Among 9 crystals that contain rubidium, which one reaches a band gap of 1.3 eV within 0.2 eV? The band gap is calculated for a single candidate at a time, using HSE06@PBE in GPAW. The geometries were not relaxed in this step, but earlier with PBE. The mean atomic mass needs no new calculation. The values for all candidates are these:

```
candidate          structure  mean atomic mass (u)
RbI                CsCl type                 106.2
RbHf2AlS5O              Amm2                  64.6
RbSrLaTeO6             F-43m                  53.6
RbNaGeAs2               Ima2                  66.2
CsRbLi4Cl6              C2/m                  38.2
RbCaF3      cubic perovskite                  36.5
Cs2RbPb3I9             P-3m1                 141.0
CsRbCl2O6                R3m                  38.5
RbIO3                    R3m                  52.1
```

Previous results for crystals that contain rubidium point to a simple trend, in which those with a higher mean atomic mass mostly have a smaller band gap. The choice of candidates follows this trend.

Our first choice is RbSrLaTeO6. Its band gap is 4.8 eV.

The value is too high. RbNaGeAs2 has a higher mean atomic mass, namely 66.2 u, so it comes next, giving 1.3 eV.

This is the crystal we were looking for, and the search ends here.